One candidate at a time, the maximum gap near the Fermi level of 13 carbon-doped crystals that contain nitrogen is calculated with PBEsol in the unnamed code until one lies within 0.060 eV of 1.447 eV.

The table below lists the distance to the site's neighbours for each candidate, taken from earlier calculations.

| candidate | crystal structure | defect | mean distance to neighbours (Å) |
|---|---|---|---|
| YAl2N3 | P2_1/m | C-doped, cell of 24 atoms | 2.2532 |
| Si2GeN4 | Pm | C-doped, cell of 28 atoms | 1.8231 |
| ScAlIn3N5 | R3m | C-doped, cell of 30 atoms | 2.1414 |
| Sc5InN6 | C2/m | C-doped, cell of 24 atoms | 2.2667 |
| Al2InN3 | Cm | C-doped, cell of 36 atoms | 2.0093 |
| Li3N | P6/mmm | C-doped, cell of 32 atoms | 2.1128 |
| LiGe2N3 | Cmc2_1 | C-doped, cell of 36 atoms | 1.8753 |
| Sc3Ga2InN6 | Cm | C-doped, cell of 24 atoms | 2.2281 |
| Ge3N4 | P31c | C-doped, cell of 28 atoms | 1.8950 |
| Al3GaIn2N6 | Cm | C-doped, cell of 36 atoms | 2.0247 |
| GaAlN2 | P3m1 | C-doped, cell of 48 atoms | 1.9554 |
| Sc2InN3 | P-3m1 | C-doped, cell of 24 atoms | 2.2784 |
| Li4HN | I4_1/a | C-doped, cell of 24 atoms | 2.1437 |

For carbon-doped crystals that contain nitrogen, earlier results point to a link: a larger distance to the site's neighbours usually comes with a smaller maximum gap near the Fermi level. The search uses this as a guide. The first candidate is C-doped Al2InN3, with a maximum gap near the Fermi level of 0.932 eV. Too low. Next comes C-doped LiGe2N3, whose distance to the site's neighbours is smaller, at 1.8753 Å, and its result is 1.506 eV. That value lies close enough to 1.447 eV, and this crystal ends the search after two runs.